Goal: among 10 crystals that contain sulfur, one with an effective hole mass of 0.19 mₑ, within 0.02 mₑ. The effective hole mass is calculated per candidate with r2SCAN+D3(BJ) in the unnamed plane-wave code. Earlier calculations give the minimum direct gap for every candidate. These values are collected in the following table.

\begin{tabular}{lrr}
\hline
candidate & structure & minimum direct gap (eV) \\
\hline
TiSnSe2S2 & P3m1 & 0.5 \\
W2TeS3 & Pmn2\_1 & 1.4 \\
W2MoSeS5 & Cm & 1.6 \\
In8TeSe6S & Cm & 0.8 \\
Sb4Se3S3 & P2/m & 0.3 \\
WS2 & R3m & 2.0 \\
MgHg4S5 & I-4m2 & 0.4 \\
AuBS2 & I-42d & 2.1 \\
ZrHf2TiS8 & P2/m & 0.8 \\
Ag2SnSeS2 & Cmc2\_1 & 0.5 \\
\hline
\end{tabular}

Among crystals that contain sulfur, a larger minimum direct gap has mostly gone with a larger effective hole mass in earlier results. The search uses this to choose candidates. We start with WS2 and obtain an effective hole mass of 0.64 mₑ. We need a lower value and therefore a smaller minimum direct gap. The next candidate, In8TeSe6S (0.8 eV), yields 0.23 mₑ. Since the value is above the target, the next choice is TiSnSe2S2, whose minimum direct gap is smaller at 0.5 eV. The result is 0.20 mₑ. With this result the target of 0.19 mₑ is met, and the search among the crystals is complete.